# Band gap of LiTaO3 (R3c) as a function of biaxial strain in the (11-20) plane

The goal is the biaxial strain in the (11-20) plane at which LiTaO3 (R3c) has a band gap of 4.357 eV, to within 0.010 eV. Runs use r2SCAN in VASP 6.6.1. Structures come from an earlier relaxation with PBEsol. Settings available for runs: -2.4, -1.2, 0, +1.2 and +2.4 %. Intermediate values are not covered.

The search begins at +1.2 %, with a result of 4.214 eV. Too low, but one run alone gives no direction. A second run at +2.4 % gives 4.132 eV. From a linear estimate the target lies at about -0.9 %. Running at the nearest setting, -1.2 %, yields 4.358 eV. The result lies within the tolerance, and the search ends after three runs.

All runs from this page are collected below in the order they were carried out.

| strain (%) | band gap (eV) |
|---|---|
| 1.2 | 4.214 |
| 2.4 | 4.132 |
| -1.2 | 4.358 |